Goal: a lattice parameter a of 4.020 Å (within 0.007 Å) for Pt (fcc), reached by changing the share of Pt replaced by Au. Calculations were done with SevenNet-0 in SevenNet 0.13.0. The possible settings were 0, 25, 50 and 75 %, and runs were restricted to these.

Starting at 0 %, we obtained 3.979 Å. After the first run at the end of the range gave too low a value, the only settings left were on one side of it. We ran 50 % next. The result was 4.067 Å. A straight line through the last two runs reached the target at about 23 %. The nearest available setting was 25 %, which gave 4.021 Å. The run at 25 % gave 4.021 Å, which met the target of 4.020 Å. The search took three runs.